# Finding the pressure that gives FeCo (CsCl type) a chosen volume per atom

The target is a volume per atom of 10.89 Å³ for FeCo (CsCl type), with a tolerance of 0.04 Å³. We vary the pressure and calculate each setting with r2SCAN in VASP. For this question the available settings are 0, 5, 10 and 15 GPa. Intermediate values cannot be run.

At 0 GPa, the first calculation gives 11.40 Å³. The result so far is too high, and pressure lowers the volume per atom. On that basis the search continues with 5 GPa, which returns 11.13 Å³.

A linear estimate from the last two runs puts the target near 9.4 GPa. We run at 10 GPa, the closest setting available, and get 10.90 Å³. Since this is within the tolerance, we stop here.